The study seeks the thickness of a film with (001) faces at which MgS (rock salt) has a mean nearest-neighbour distance of 2.556 Å, within 0.001 Å. We run r2SCAN in VASP to find it. Runs are available at 7.8, 10.4, 12.9 and 15.5 Å and at no other setting.

The search begins at 15.5 Å, which gives 2.561 Å.

With the first run at an end setting already too high, the search continues in the one direction left open. It tries 12.9 Å and obtains 2.556 Å.

The result lies within the tolerance, which ends the search after two runs.